## Finding the biaxial strain in the (100) plane at which ZrHf3O8 (P-4m2) reaches a target effective electron mass

For ZrHf3O8 (P-4m2), where does the effective electron mass hit 1.007 mₑ, to within 0.007 mₑ, as we vary the biaxial strain in the (100) plane? We find out with PBE in VASP. Keep in mind, though, that runs are possible at -2, -1, 0 and +1 % and nowhere in between.

First we try 0 %. That gives 1.049 mₑ.
We're too high, and we need a second point to see the trend, so we run at -1 %. The result is 1.005 mₑ.
That is close enough, and with two runs made the search is finished.